This search looks for the biaxial strain in the (11-20) plane at which the density of TiSi4C5 (R3m) hits 3.229 g/cm³ to within 0.010 g/cm³, using MACE-MPA-0 as implemented in MACE. Runs are possible only at -2.4, -1.2, 0, +1.2 and +2.4 %.

The first run, at 0 %, gives 3.288 g/cm³.

Our last value was too high, and since stretching a crystal usually lowers its density, we know where to look next. The run at +1.2 % gives 3.232 g/cm³. The result lies within the tolerance, and we stop the search at this point.